### Which biaxial strain in the (0001) plane gives SiC (R3m) the mean nearest-neighbour distance we want?

Using PET-OMAD-S+D3(BJ) in UPET, we search for the biaxial strain in the (0001) plane at which the mean nearest-neighbour distance of SiC (R3m) equals 1.8658 Å within 0.0030 Å. The settings you can choose from are -1.2, 0, +1.2 and +2.4 %, and nothing in between can be run.

The first run, at +1.2 %, gives 1.8836 Å. The current value is too high. We know that stretching a crystal usually moves its atoms apart. That points to 0 % as the next setting, and it gives 1.8748 Å.

The linear estimate from the last two runs is about -1.2 %. Of the available settings, -1.2 % is nearest. It gives 1.8586 Å. The target of 1.8658 Å sits between the results for -1.2 % and 0 %, but no setting lies between these two, and neither result is within the tolerance. The closest is -1.2 %, with 1.8586 Å. A straight line through both results hits the target at about -0.7 %.

The table gives the complete set of runs described above, from first to last.

| strain (%) | mean nearest-neighbour distance (Å) |
|---|---|
| 1.2 | 1.8836 |
| 0 | 1.8748 |
| -1.2 | 1.8586 |